Calculations with HSEsol in VASP were run on one candidate at a time to find which of 15 films that contain lead had an electron affinity of 2.1 eV, within 0.1 eV. Structural relaxation had been done earlier with PBEsol, and those structures were used as input.

Earlier calculations had already given band gap for every candidate. These values are listed below.

```json
[
  {"candidate": "Pb4TeSe3(100)", "crystal structure": "C2/m", "film": "21.4 Å", "band gap (eV)": 0.93},
  {"candidate": "Ca6Pb4S5F10(11-20)", "crystal structure": "–", "film": "10 Å, Pb at the surface", "band gap (eV)": 3.07},
  {"candidate": "Pb3SeS2(010)", "crystal structure": "Immm", "film": "6.0 Å", "band gap (eV)": 1.96},
  {"candidate": "Li2MgPb(0001)", "crystal structure": "P6_3/mmc", "film": "4.3 Å", "band gap (eV)": 0.73},
  {"candidate": "SnPbTeSe(11-20)", "crystal structure": "R3m", "film": "6.6 Å", "band gap (eV)": 0.65},
  {"candidate": "CdPbTeSe(11-20)", "crystal structure": "P3m1", "film": "4.6 Å", "band gap (eV)": 2.51},
  {"candidate": "PbF2(001)", "crystal structure": "P2_12_12_1", "film": "16.1 Å", "band gap (eV)": 5.34},
  {"candidate": "Pb5Te4Se(11-20)", "crystal structure": "R-3m", "film": "4.5 Å", "band gap (eV)": 1.61},
  {"candidate": "PbTe(001)", "crystal structure": "rock salt", "film": "9.7 Å", "band gap (eV)": 1.17},
  {"candidate": "Sr3Pb2S5(001)", "crystal structure": "–", "film": "15 Å, Pb at the surface", "band gap (eV)": 1.85},
  {"candidate": "PbSe(110)", "crystal structure": "rock salt", "film": "4.3 Å", "band gap (eV)": 2.13},
  {"candidate": "Pb2TeS(11-20)", "crystal structure": "R-3m", "film": "8.7 Å", "band gap (eV)": 1.60},
  {"candidate": "SnPbSeS(11-20)", "crystal structure": "R3m", "film": "6.3 Å", "band gap (eV)": 0.59},
  {"candidate": "PbS(001)", "crystal structure": "rock salt", "film": "5.9 Å", "band gap (eV)": 2.21},
  {"candidate": "Pb2SeS(100)", "crystal structure": "Pmn2_1", "film": "6.4 Å", "band gap (eV)": 0.92}
]
```

Earlier results for films that contain lead showed that those with a larger band gap mostly had a smaller electron affinity. This guided the choice of candidates.

Starting with Pb2SeS(100), the result was 3.9 eV. Since the last result exceeded the target, Ca6Pb4S5F10(11-20) was tried next, as its band gap of 3.07 eV was larger. It gave 2.5 eV. To bring the value down toward the target, PbF2(001) was taken next for its larger band gap of 5.34 eV. The result was 2.1 eV. This crystal was within the tolerance of the target, and the search ended after three runs.